# Biaxial strain in the (0001) plane needed for HfVSe4 (P-3m1) to reach a target in-plane stress

The task was to find the biaxial strain in the (0001) plane at which the in-plane stress of HfVSe4 (P-3m1) reached 1.560 GPa, within 0.200 GPa. This was determined with PBE+D3(BJ) calculations in VASP 6.6.1. The available runs covered -2, -1, +1 and +2 %, and nothing in between or beyond.

Run one was done at -1 % and gave -1.267 GPa. It was known that more stretching needs more tensile stress. As the current value was too low, the search moved to +2 %, which gave 2.220 GPa. The last two runs, joined by a straight line, indicated about +1.4 %. At +1 %, the closest available, the result was 1.126 GPa. No setting met the tolerance. The target of 1.560 GPa lay between the results for the neighbouring settings +1 % and +2 %, but neither result was close enough. The closest was +1 %, with 1.126 GPa. Linear interpolation between the two put the target at about +1.4 %.